Goal: find the strain along [110] under uniaxial stress that gives BiClO (P4/nmm) a minimum direct gap of 2.741 eV, to within 0.030 eV. Method: PBE+D3(BJ) in Quantum ESPRESSO 7.5. The available settings are 0, +1.5, +3 and +4.5 %. No other values can be run.

The first run is at 0 %. It gives 2.957 eV.
The first run used the setting at one end of the range, and its value came out too high. Only settings on one side remain, so +3 % is next. It gives 2.677 eV.
So the answer lies between 0 % and +3 %. Next we try +1.5 %. Result: 2.816 eV.
The search ends without a match. The target of 2.741 eV falls between the results for +1.5 % and +3 %. These are neighbouring settings, but both miss the tolerance. We report +3 %, which gives 2.677 eV. Linear interpolation puts the target near +2.3 %.